This entry looks for a minimum direct gap of 2.987 eV, to within 0.100 eV, among 13 crystals that contain germanium, calculating one candidate at a time with SCAN in GPAW 26.7.0. For the structures, a prior r2SCAN relaxation was used. For guidance, the table gives the known mean atomic mass of every candidate.

```
candidate      structure  mean atomic mass (u)
Si2GeSn            P-4m2                  61.9
TiPtGe      half-Heusler                 105.2
Si11Ge                C2                  31.8
SiGe3O8             C2/m                  31.2
GeO2              P6_222                  34.9
HfGe3O8             P2/m                  43.7
HfGe3O8             C2/m                  43.7
BaGeF6              R-3m                  40.5
Ge6Te3Se2S          C2/m                  84.0
Ge3SnO7               C2                  40.8
SiGe7              P-43m                  67.1
Ge3SnO8             P2/m                  38.7
SiGe3              P-4m2                  61.5
```

Previous data on crystals that contain germanium link a higher mean atomic mass to a smaller minimum direct gap in most cases, and that steers which candidate comes next.

Starting with HfGe3O8 (C2/m), the result is 2.571 eV.

Since this falls short, a candidate with a lower mean atomic mass is chosen: Ge3SnO8 (38.7 u), which returns 1.846 eV.

The result for Ge3SnO8 moved away from the target, against the rule of thumb, so mean atomic mass is not all that counts. The search goes on. With the value too low, SiGe3O8 comes next for its lower mean atomic mass of 31.2 u, and it gives 2.970 eV.

That matches the target within tolerance, and the search ends with this crystal.